At which biaxial strain in the (010) plane does the mean nearest-neighbour distance of Fe4PdPt3 (Cmmm) come to 2.6947 Å, within 0.0002 Å? This is answered by PET-OMat-S calculations carried out in UPET. Results can be obtained at -0.5, 0, +0.5 and +1 % and at no intermediate or additional settings.

Starting at 0 %, the result is 2.6869 Å. It is known that stretching a crystal usually moves its atoms apart. With the current value too low, +1 % was therefore chosen next, and 2.6951 Å was obtained. The target lies between the results at 0 % and +1 %, so +0.5 % is tried next. It gives 2.6946 Å. This is within the tolerance, and the search ends. An exact 2.6947 Å would correspond to about +0.600 %, as interpolated between the runs.